Take TaNbO5 (P2_1/m). Which pressure gives it a lattice parameter a of 3.82 Å, to within 0.01 Å? We'll find out by running PBEsol in the unnamed plane-wave code. We can't pick any setting we like. We can run at 0, 4, 8 and 16 GPa, and only there.

At 0 GPa, the result is 3.91 Å. That's our starting point. So far the value is too high. We know that pressure usually shortens the lattice parameters. So the next setting is 4 GPa. It gives 3.88 Å. Still short of the target. We go further, to 8 GPa. There it's 3.86 Å. Draw a straight line through the last two runs. It hits the target at about 16.0 GPa. The nearest setting we can use is 16 GPa. There we get 3.82 Å. Close enough to 3.82 Å. We can stop.